**Searching over strain along [0001] under uniaxial stress for a target band gap in ZnCO3 (R-3c)**

For ZnCO3 (R-3c), we look for the strain along [0001] under uniaxial stress that gives a band gap of 3.76 eV (within 0.01 eV). Calculations with WC in GPAW will tell us. All structures had already been relaxed with PBEsol. The calculations here used those structures. Runs are possible at -3.6, -2.4, -1.2 and 0 %, and at no other setting.

First try: −1.2 %. This gives 3.68 eV. We are too low, and one point says nothing about the slope. Next we run at −2.4 %, and get 3.72 eV. A linear estimate gives about −3.6 %. We pick −3.6 %, the closest available setting. The run gives 3.76 eV. This is within the tolerance, and the search ends. In total we made three runs.